# Tuning the mean nearest-neighbour distance of In2Ni3Au (P6/mmm) by biaxial strain in the (0001) plane

The task is to find the biaxial strain in the (0001) plane for which the mean nearest-neighbour distance of In2Ni3Au (P6/mmm) equals 2.5681 Å, allowing 0.0020 Å. Runs are done with TPSS in VASP. The available settings are -2.4, -1.6, -0.8 and 0 %. No runs are possible between or beyond them.

Began at 0 % and got 2.5927 Å. As the value is too high and stretching a crystal usually moves its atoms apart, the search moves to -1.6 %. This gives 2.5672 Å. Target reached: -1.6 % gives 2.5672 Å. Search finished after two runs.